## Screening films that contain sodium for a wanted ionisation energy

The question is which of 10 films that contain sodium reaches an ionisation energy of 6.2 eV, to within 0.2 eV. Each candidate is calculated in turn using PBEsol in VASP.

The band gap of each candidate is known from earlier calculations and is listed in the table below.

| candidate | crystal structure | film | band gap (eV) |
|---|---|---|---|
| Na2CdSnTe4(100) | I-42m | 4.1 Å | 1.325 |
| KNaF2(11-20) | R-3m | 5.2 Å | 4.571 |
| NaAsF6(001) | Fm-3m | 12.1 Å | 5.066 |
| KNaSe(110) | half-Heusler | 12.9 Å | 1.816 |
| NaC(110) | I4_1/acd | 11.8 Å | 3.102 |
| Na5Br2Cl3(001) | C2/m | 12.8 Å | 4.484 |
| NaLaTe2(10-10) | R-3m | 5.3 Å | 0.541 |
| Na5BrCl4(11-20) | R-3m | 8.0 Å | 4.059 |
| NaBF4(100) | Cmcm | 6.8 Å | 7.855 |
| NaClO4(001) | Cmcm | 3.6 Å | 5.513 |

For films that contain sodium, earlier results show that a larger band gap mostly goes with a higher ionisation energy, and the choice of candidates followed this trend.

For the first candidate, Na2CdSnTe4(100), the result is 5.5 eV. This is too low, so a crystal with a larger band gap is next: KNaSe(110), whose band gap is 1.816 eV. It gives 4.0 eV. The result for KNaSe(110) moved away from the target, against the rule of thumb, so the band gap is not all that counts. The search continues. Since the value is too low, the next candidate is Na5Br2Cl3(001), with a larger band gap of 4.484 eV. Its result is 6.6 eV. A straight line through the last two results suggests a band gap near 4.074 eV. Of those remaining, Na5BrCl4(11-20) (4.059 eV) is closest, and it gives 6.1 eV. The search stopped here, since this crystal gives the required value within the tolerance.